Runs with PBE in the unnamed code are used to find the isotropic strain at which CdSe (wurtzite) has an energy above the undeformed crystal of 20 meV/atom, to within 1 meV/atom. Calculations are available only at the following settings: +0.6, +1.2, +1.8, +2.4 and +3 %.

Starting at +1.8 %, the result is 11 meV/atom.

It is known that the energy rises as the crystal is deformed further. With the current value too low, the next run therefore uses +2.4 % and returns 20 meV/atom. This value is acceptable, being within the tolerance, and the search concludes with two runs in all.